**Identifying a crystal with a given Debye temperature among crystals that contain titanium**

To determine which of 9 crystals that contain titanium has a Debye temperature of 646.49 K (tolerance 10.00 K), successive PET-OMat-S calculations were performed in UPET, one candidate at a time.

The table below gives the mean nearest-neighbour distance of every candidate as known from previous calculations.

```
candidate            mean nearest-neighbour distance (Å)
HfTiMo2Si4 (C2/m)                                   2.54
Ti3Ge (Pm-3n)                                       2.60
TiNbAl3RhRu4 (Amm2)                                 2.59
HfTiC2 (C2/m)                                       2.22
Ti5SnN6 (C2/m)                                      2.15
TiIrSi2 (P2_1/m)                                    2.44
Ti2VCN2 (P3m1)                                      2.09
Y2TiGe2 (P4/mbm)                                    2.79
TiMoSi2 (P-6m2)                                     2.57
```

In previous work on crystals that contain titanium, crystals with a larger mean nearest-neighbour distance were found for the most part to have a lower Debye temperature. This observation informed the order in which candidates were examined.

1. We began with Ti2VCN2, for which the Debye temperature was calculated to be 836.23 K.
2. To lower the value, a candidate with a larger mean nearest-neighbour distance was selected. HfTiC2, with 2.22 Å, gave 608.70 K.
3. A straight line through the last two results places the target at a mean nearest-neighbour distance of about 2.20 Å. Of the remaining candidates, Ti5SnN6 (2.15 Å) comes closest, and it gave 646.71 K.

This crystal thus satisfies the target of 646.49 K and concludes the search.